The search covers 12 crystals of space group P-4m2, with a band gap of 1.613 eV, within 0.100 eV, as the aim. One candidate at a time is calculated with LDA in VASP 6.6.1.

Earlier calculations give the formation energy of each candidate, as listed in the table below.

| candidate | formation energy (eV/atom) |
|---|---|
| YTaO4 | −3.5050 |
| ZrTiO4 | −3.5647 |
| Hf4TiSi2GeO16 | −3.4673 |
| AlBN2 | −1.3204 |
| CoNi3PdPt3 | −0.0324 |
| CdPbS2 | −0.4545 |
| InCuTe2 | −0.2165 |
| ZnCdO2 | −1.4388 |
| CdPbBi2 | 0.0707 |
| MgZnTe2 | −0.5948 |
| In2SbAs | −0.1211 |
| ZrGeO4 | −2.7245 |

Since earlier results for crystals of space group P-4m2 mostly pair a higher formation energy with a smaller band gap, the search is steered accordingly.

Starting with InCuTe2, the result is 0.000 eV. Since the result is too low, AlBN2 is taken next, with its lower formation energy of −1.3204 eV/atom. It gives 2.965 eV. A straight line through the last two results puts the target at a formation energy of about −0.8170 eV/atom. Of the crystals left, MgZnTe2 comes nearest, at −0.5948 eV/atom, and gives 1.548 eV. This is the crystal in question, and no further candidates need be examined.